Goal: find, among 13 crystals that contain sodium, a crystal with an effective electron mass of 0.66 mₑ, within 0.02 mₑ. We run PBEsol in CP2K 2026.2 on one candidate at a time.

For each candidate, the band gap is already known from earlier calculations, as shown in the table.

```
candidate           band gap (eV)
NaReO4 (I4_1/amd)            4.14
NaGaS2 (I-42d)               2.42
NaLaSn2O6 (Fm-3m)            0.99
NaTaN2 (R-3m)                1.46
NaMgCuTe2 (P-4m2)            0.81
NaLaZr2O6 (Fm-3m)            2.74
Na2TaNbO6 (P4/mmm)           1.61
NaLiIn2Te4 (I422)            0.35
NaNbO3 (R3m)                 2.19
Na3SbO4 (I-43m)              2.04
NaAsSe2 (Cm)                 0.65
Ba2NaClO6 (Fm-3m)            0.88
NaLaTiO4 (I4mm)              2.18
```

Here's a helpful pattern: among crystals that contain sodium, the band gap and the effective electron mass tend to rise together. A larger band gap mostly means a larger effective electron mass.

We begin with NaTaN2 and get an effective electron mass of 0.63 mₑ. Too low. Next is Na2TaNbO6, whose band gap is larger at 1.61 eV, and it gives 0.39 mₑ. So Na2TaNbO6 took us further from the target, even though band gap said otherwise. Band gap is only a rough guide, and the search continues. Since the result is below the target, we pick NaLaTiO4 with its larger band gap of 2.18 eV. That gives 0.67 mₑ. So the search stops here: this crystal is the one, found after three runs.